### Screening crystals of four elements for a target minimum direct gap

This search looks for a minimum direct gap of 0.979 eV, within 0.100 eV, among 12 crystals of four elements. Each candidate is calculated in turn, using B3LYP in VASP. The structures used here come from an earlier relaxation with r2SCAN. Known mean atomic mass of each candidate:

| candidate | mean atomic mass (u) |
|---|---|
| Zn2SiGeAs4 (Pc) | 66.40 |
| AlGaIn2O6 (Cm) | 42.23 |
| YScGa4N6 (Cm) | 41.40 |
| Mg8TeSe3S4 (P3m1) | 42.95 |
| In6SbAsP4 (C222) | 84.12 |
| BaTi2SnO7 (Imma) | 42.16 |
| Zn2SiGeN4 (Pc) | 35.94 |
| BaCaTi2O6 (P4/mmm) | 36.91 |
| ScAlIn2O6 (R3) | 39.76 |
| LiGa2CuSe4 (I-4) | 65.73 |
| HgPb5Te3S3 (P3m1) | 142.96 |
| Ba3HfTi2O9 (Pmm2) | 55.35 |

The choice follows a trend seen in earlier results for crystals of four elements. When the mean atomic mass is higher, the minimum direct gap is mostly smaller.

The first candidate is Zn2SiGeAs4. Its minimum direct gap comes out as 1.858 eV.

Above the target, so we move to a higher mean atomic mass. In6SbAsP4 has 84.12 u and gives 0.986 eV.

This crystal is the match. The search took two runs.